The task was to find the share of As replaced by P at which the maximum zone-centre vibration frequency of GaAs (zinc blende) reached 301.95 cm⁻¹, within 3.00 cm⁻¹. This was determined with GFN1-xTB calculations in tblite 0.8.0. No runs could be made outside the settings 0, 25, 50 and 75 %.

At 75 %, the initial run yielded 307.58 cm⁻¹. Since the first run was already at the limit of the range and gave too high a value, the remaining settings all lay in one direction. 25 % was selected next. Result: 289.30 cm⁻¹. A straight line through the last two runs reached the target at about 60 %. The nearest available setting was 50 %, which gave 299.99 cm⁻¹. This satisfied the target value, 301.95 cm⁻¹, within the tolerance. The search was stopped after three runs.